The aim was to find the biaxial strain in the (0001) plane at which the density of Al6PN5 (P3m1) reached 3.027 g/cm³, within 0.009 g/cm³. Each run was a PET-MAD-S 1.6 calculation in UPET. No runs were possible at settings other than -2, -1, 0, +1 and +2 %.

At 0 %, the first result was 3.115 g/cm³. At this point the result was too high. It is known that stretching a crystal usually lowers its density, so the search moved to +1 %. This gave 3.073 g/cm³. A linear estimate from the last two runs put the target at about +2.1 %, so the next run was at +2 %, the closest setting available. It gave 3.033 g/cm³. Since this lay within the tolerance, the search was complete.